**Screening crystals that contain gallium by formation energy**

Task: among 11 crystals that contain gallium, find one with a formation energy of -1.831 eV/atom, within 0.070 eV/atom. I compute one candidate at a time, using r2SCAN in VASP 6.6.1. Each candidate's mean nearest-neighbour distance, taken from earlier calculations, is shown below.

<table>
<tr><th>candidate</th><th>structure</th><th>mean nearest-neighbour distance (Å)</th></tr>
<tr><td>GaInTe2</td><td>P4/mmm</td><td>3.0333</td></tr>
<tr><td>Al3GaIn2Sb2As4</td><td>Cm</td><td>2.5187</td></tr>
<tr><td>Mg2AlGaAu4</td><td>P-6m2</td><td>2.7001</td></tr>
<tr><td>ScGaCu2O4</td><td>Imm2</td><td>1.8910</td></tr>
<tr><td>Li8Al3GaRh4</td><td>P-43m</td><td>2.5501</td></tr>
<tr><td>YSc6GaN8</td><td>C2</td><td>2.2199</td></tr>
<tr><td>NaAlGa3</td><td>P6/mmm</td><td>2.8019</td></tr>
<tr><td>GaIn6SbAs6</td><td>R3m</td><td>2.6190</td></tr>
<tr><td>Al2Ga2In2Sb5As</td><td>Pm</td><td>2.6339</td></tr>
<tr><td>Al5GaAs6</td><td>Pmm2</td><td>2.4563</td></tr>
<tr><td>Al3GaSb4</td><td>P-43m</td><td>2.6699</td></tr>
</table>

Previous results for crystals that contain gallium link mean nearest-neighbour distance and formation energy. Those with a larger mean nearest-neighbour distance mostly have a higher formation energy, and I choose on that basis. Starting with Al3GaIn2Sb2As4: -0.401 eV/atom. Too high. Moving to a smaller mean nearest-neighbour distance, the next choice is ScGaCu2O4 (1.8910 Å), which yields -2.041 eV/atom. That is below the target. Next is YSc6GaN8, with a larger mean nearest-neighbour distance of 2.2199 Å. Result: -1.875 eV/atom. This crystal fits, which ends the search.